# Finding the strain along [001] under uniaxial stress that gives PbTiO3 (P4mm) the wanted transverse strain

The question here is what strain along [001] under uniaxial stress brings the transverse strain of PbTiO3 (P4mm) to 0.32 %, to within 0.03 %. Calculations with PBEsol in GPAW answer it. For this check, the available settings are -1.5, -0.75, +0.75 and +1.5 %, so the answer has to come from one of those.

Starting point -0.75 %, result 0.15 %. The value so far is too low. Since a crystal that is stretched in one direction usually shrinks across it, the next run goes to -1.5 %, which gives 0.32 %. That is within the tolerance, so the search stops here.